## The effective electron mass of crystals that contain arsenic: a screening

Calculations with PBE+D3(BJ) in VASP 6.6.1, one candidate at a time, should find which of 15 crystals that contain arsenic has an effective electron mass of 0.545 mₑ within 0.020 mₑ. Earlier calculations provide the following values of the band gap for the candidates.

| candidate | structure | band gap (eV) |
|---|---|---|
| AgAsBr4 | C2/m | 1.1 |
| SbAsSeSI2 | Pm | 1.2 |
| LiAsBr4 | C2/m | 1.9 |
| Al2SbAs | P3m1 | 0.3 |
| Si3Ge3As2P4 | Cm | 0.4 |
| As2S3 | Pnma | 1.1 |
| Al2B4AsN5 | Amm2 | 0.8 |
| AsPS3 | P2_1/c | 1.6 |
| Al2GaIn3As3P3 | P31m | 0.5 |
| AlIn4SbAs2P2 | C2 | 0.4 |
| As2IBrO2 | P4mm | 0.4 |
| AlAs | wurtzite | 1.7 |
| GaAs | zinc blende | 0.4 |
| Al2SbAs | R3m | 0.5 |
| CuBiAsCl | P3m1 | 0.7 |

To choose among the candidates, the search uses what earlier results show for crystals that contain arsenic, namely that a larger band gap mostly comes with a larger effective electron mass.

1. We begin with SbAsSeSI2 and obtain 0.281 mₑ.
2. Since the value is too low, we choose LiAsBr4, with a larger band gap of 1.9 eV. The calculation gives 0.541 mₑ.

So the search ends here, with the crystal it looks for.